To find out at which biaxial strain in the (11-20) plane the volume per atom of CoNiSi4 (R-3m) equals 12.32 Å³ within 0.02 Å³, a series of PET-OMAD-S runs was made in UPET. We only have calculations at -2.4, -1.6, -0.8 and 0 %, so those are the settings to choose from.

At 0 %, the first result is 12.70 Å³. So far the result is too high. We know that stretching a crystal usually gives it more volume, so the search moves to -0.8 %. That run gives 12.57 Å³. Drawing a straight line through the last two results puts the target near -2.34 %. The nearest setting we can use is -2.4 %, with a result of 12.33 Å³. This is close enough to the target of 12.32 Å³, and the search ends after three runs.

To keep track, the runs above are listed again in the table, in the same order in which they were made.

\begin{tabular}{lr}
\hline
strain (\%) & volume per atom (Å³) \\
\hline
0 & 12.70 \\
-0.8 & 12.57 \\
-2.4 & 12.33 \\
\hline
\end{tabular}